## The lattice parameter a of LuYO3 (R32) as a function of share of O replaced by S

At what share of O replaced by S does LuYO3 (R32) attain a lattice parameter a of 5.7200 Å, to within 0.0500 Å? Calculations with r2SCAN in VASP 6.6.1 are used to answer this. Within this study, a crystal can be evaluated at 0, 16.7, 50, 83.3 and 100 % only.

Starting at 16.7 %, one obtains 5.9211 Å. As the result exceeds the target and its dependence on the setting is not yet known, a second point is taken at 50 %, which gives 6.3007 Å. As the value moved away from the target, the setting is changed in the opposite direction, to 0 %. This yields 5.7188 Å. This value satisfies the tolerance, and the search therefore ends. An interpolation between runs places the exact value of 5.7200 Å at approximately 0.1 %.